**Which of the crystals of space group Pm that contain nitrogen meets the band gap requirement**

This memo describes a search among 9 crystals of space group Pm that contain nitrogen for a crystal whose band gap is 2.345 eV, within 0.090 eV. Each candidate is calculated in turn with LDA in SIESTA 5.4.2. Each candidate's mean atomic mass is already available and is shown in the table below.

```
candidate    mean atomic mass (u)
GaInAsN                     68.37
Al3GaIn4N8                  45.13
ZnAl2SnN4                   36.76
Al2Ga3In3N8                 44.98
In4SbAs2N                   93.11
Sc2ZnSnN4                   41.25
Nb3AlGa2N8                  39.80
Si3Sn3N8                    39.46
Si5GeN8                     23.22
```

The selection is guided by a trend seen in earlier results for crystals of space group Pm that contain nitrogen: a higher mean atomic mass mostly comes with a smaller band gap.

We start with Sc2ZnSnN4, which gives 0.931 eV. That is too low. A candidate with a lower mean atomic mass is needed, so Si5GeN8 (23.22 u) comes next and gives 3.963 eV. A linear estimate from the last two results places the target near a mean atomic mass of 32.84 u. The closest remaining candidate is ZnAl2SnN4 (36.76 u), which gives 1.027 eV. Summary of the search: no match was found. The mean atomic mass of the wanted crystal is expected to lie between 23.22 u and 36.76 u, based on the values obtained so far and the selection rule. The untried candidates all fall outside this range. The closest computed value is 1.027 eV, for ZnAl2SnN4.